Goal: among 10 films with (010) faces, one with an ionisation energy of 5.766 eV, within 0.070 eV. I run PBE0@PBE in GPAW 26.7.0 on the candidates one after the other. All geometries come from an earlier relaxation with r2SCAN. I collected the band gap of the candidates from earlier calculations:

| candidate | crystal structure | film | band gap (eV) |
|---|---|---|---|
| AlGaInAs3(010) | Imm2 | 8.2 Å | 2.36 |
| ZnCd2Te2Se(010) | Imm2 | 8.8 Å | 2.58 |
| AlGa4InN6(010) | Cm | 9.8 Å | 3.58 |
| Nb2O5(010) | Pmmn | 19.3 Å | 3.89 |
| Al4As3P(010) | Cm | 6.0 Å | 2.49 |
| TlAgSe(010) | Pnma | 4.6 Å | 2.37 |
| Cd5HgS6(010) | Cm | 18.9 Å | 2.64 |
| Al2Se3(010) | Cc | 6.7 Å | 3.69 |
| LaTaO4(010) | P2/c | 17.0 Å | 6.71 |
| Ta2O5(010) | Cmmm | 13.0 Å | 3.50 |

Earlier results for films with (010) faces show that those with a larger band gap mostly have a higher ionisation energy. I use this to choose the next candidate.

The first candidate is ZnCd2Te2Se(010), and its ionisation energy comes out as 6.085 eV. To bring the value down I chose AlGaInAs3(010), whose band gap of 2.36 eV is smaller. Its result is 5.745 eV. Close enough to 5.766 eV. This is the one.